Finding the biaxial strain in the (10-10) plane that gives Mg2TiSiO6 (R3) a target minimum direct gap

The aim is to find the biaxial strain in the (10-10) plane that brings the minimum direct gap of Mg2TiSiO6 (R3) to 3.988 eV, with a tolerance of 0.002 eV. Runs were done with r2SCAN in VASP. The available settings are limited to -1.6, -0.8, 0, +0.8 and +1.6 %.

The first run, at 0 %, gives 3.962 eV.

The value is below the target. Since a single run does not show which way to go, a second one was made at +0.8 %, giving 3.928 eV.

From a straight line through the two most recent results, the target should be met near -0.61 %. The run was made at -0.8 %, the nearest possible setting, giving 3.984 eV.

The change was in the right direction but too small, so the next run was made further on, at -1.6 %. This gives 3.995 eV.

The search ends without a match. The settings -1.6 % and -0.8 % are neighbours and bracket the target of 3.988 eV, yet both results lie outside the tolerance. -0.8 % comes closest, giving 3.984 eV, and linear interpolation places the target at about -1.09 %.